Search over pressure for a prescribed density of ZnGeP2 (chalcopyrite)

At which pressure does the density of ZnGeP2 (chalcopyrite) come to 5.04 g/cm³ within 0.05 g/cm³? This was determined from a series of PBEsol calculations performed with the unnamed plane-wave code. Runs are available at -1, 0, 0.9, 2.1, 4.5, 9, 15, 22.5 and 30 GPa and at no other settings.

The initial setting of 4.5 GPa results in 4.42 g/cm³. The current value is too low. As pressure raises the density, the appropriate next setting is 22.5 GPa, and this yields 5.05 g/cm³. This lies within the tolerance, and the search ends here.